Tuning the Young's modulus of LaPb3 (Cu3Au type) by share of Pb replaced by Sn

At which share of Pb replaced by Sn does LaPb3 (Cu3Au type) reach a Young's modulus of 31 GPa, within 1 GPa? We answer this with PET-OMAD-S calculations in UPET. The available settings are 0, 33.3, 66.7 and 100 %, and runs are limited to these.

First, at 66.7 %: 41 GPa.
The value is above the target. With only one point, the direction is unclear, so we try 0 % and get 25 GPa.
Drawing a straight line through the last two points puts the target near 25 %. We run the closest available setting, 33.3 %, and get 31 GPa.
This lies within the tolerance of the target, so the search ends after three runs.